# Screening of crystals that contain tantalum for a chosen value of the mean nearest-neighbour distance

Among 9 crystals that contain tantalum, I look for a mean nearest-neighbour distance of 2.4636 Å within 0.0200 Å. Each candidate is calculated in turn with LDA in VASP.

For guidance, the table below gives the known mean atomic mass of each candidate.

```
candidate          mean atomic mass (u)
HfTaSi4 (Pmma)                    78.63
Ta2Co5Ir (Amm2)                  106.10
Ta2W2Mo2As5P (Cm)                110.59
KLiTaNbO6 (R3)                    41.59
TaVC (P3m1)                       81.30
TaGaCd2As4 (Pmm2)                 96.90
TaNb (Cmmm)                      136.93
K2TaBiO6 (P4/mmm)                 56.41
TaNbGa2O8 (I-4m2)                 45.11
```

Among crystals that contain tantalum, a higher mean atomic mass has mostly gone with a larger mean nearest-neighbour distance in earlier results, and I rely on this to choose among the candidates.

1. I begin with K2TaBiO6 and find a mean nearest-neighbour distance of 2.1665 Å.
2. The result falls short of the target. I therefore choose TaVC, whose mean atomic mass is higher at 81.30 u, and obtain 2.0671 Å.
3. The result for TaVC moved away from the target, against the rule of thumb, so the mean atomic mass is not all that matters. With the result below the target, I move to Ta2W2Mo2As5P, whose mean atomic mass of 110.59 u is higher. The calculation gives 2.5145 Å.
4. A straight line through the last two results puts the target at a mean atomic mass of about 107.26 u. Of the remaining candidates, Ta2Co5Ir (106.10 u) comes closest and gives 2.4678 Å.

This crystal is the one sought, as its value is close enough to 2.4636 Å to meet the tolerance.